Screening crystals that contain nickel for a target density

Among 12 crystals that contain nickel, which one has a density equal to 5.038 g/cm³, to within 0.200 g/cm³? We answer this by calculating the density of candidates in turn, using r2SCAN in VASP. The known mean atomic masses of the candidates are these.

```json
[
  {"candidate": "Hf2NiPt5Si8", "structure": "Pm", "mean atomic mass (u)": 101},
  {"candidate": "TiNiO3", "structure": "R3c", "mean atomic mass (u)": 31},
  {"candidate": "Hf2Ni", "structure": "I4/mcm", "mean atomic mass (u)": 139},
  {"candidate": "NaNi4Sb12", "structure": "Im-3", "mean atomic mass (u)": 101},
  {"candidate": "Ti2Ni", "structure": "Fd-3m", "mean atomic mass (u)": 51},
  {"candidate": "Ni5PdGe3", "structure": "Amm2", "mean atomic mass (u)": 69},
  {"candidate": "Na2NiF6", "structure": "Fm-3m", "mean atomic mass (u)": 24},
  {"candidate": "ZrNi3", "structure": "Cu3Au type", "mean atomic mass (u)": 67},
  {"candidate": "Hf3Ni2Si3", "structure": "Cmcm", "mean atomic mass (u)": 92},
  {"candidate": "NiCuPd2Sn4", "structure": "C2/m", "mean atomic mass (u)": 101},
  {"candidate": "Y2NiO4", "structure": "I4/mmm", "mean atomic mass (u)": 43},
  {"candidate": "La3Ni2B2N3", "structure": "I4/mmm", "mean atomic mass (u)": 60}
]
```

In earlier results for crystals that contain nickel, those with a higher mean atomic mass have mostly had a higher density, so we choose candidates with this in mind.

We begin with NiCuPd2Sn4, and its density is found to be 8.860 g/cm³.

Too high, so a lower mean atomic mass is wanted. We take Ti2Ni (51 u), which yields 5.758 g/cm³.

A straight line through the last two results puts the target at a mean atomic mass of about 39 u. Of the candidates left, Y2NiO4 (43 u) comes nearest, and it gives 5.964 g/cm³.

Against expectation, Y2NiO4 moves us away from the target, so the mean atomic mass alone cannot guide the choice. We go on. To bring the value down, we move to TiNiO3, whose mean atomic mass of 31 u is lower. Its result is 5.130 g/cm³.

This is the crystal that meets the target of 5.038 g/cm³, and we stop after four runs.